For SnO (single layer), the biaxial strain in its plane is sought at which a minimum direct gap of 2.859 eV is obtained, with a tolerance of 0.030 eV. All runs were carried out with PBEsol+SOC in FLEUR. The geometries were not relaxed in these calculations but had been optimized earlier with PBE. Only the settings -2, -1, 0, +1 and +2 % could be sampled in the runs.

A first run at 0 % gives 3.031 eV.

As the value is too high and one run gives no indication of the direction to take, the calculation is repeated at +1 %, yielding 2.848 eV. This is within the tolerance of the target, 2.859 eV, and the search was ended after two runs.